Tuning the density of Al (fcc) by biaxial strain in the (110) plane

The question here is the biaxial strain in the (110) plane at which the density of Al (fcc) comes to 2.82 g/cm³, within 0.01 g/cm³. It is answered by calculations with PBEsol in GPAW. Calculations can be done at -3.6, -2.4, -1.2 and 0 % and at no other setting.

Starting at -1.2 %, the result is 2.78 g/cm³. It is known that stretching a crystal usually lowers its density. With the current value too low, the search continues at -2.4 %, which yields 2.81 g/cm³. This is within the tolerance, and the search ends.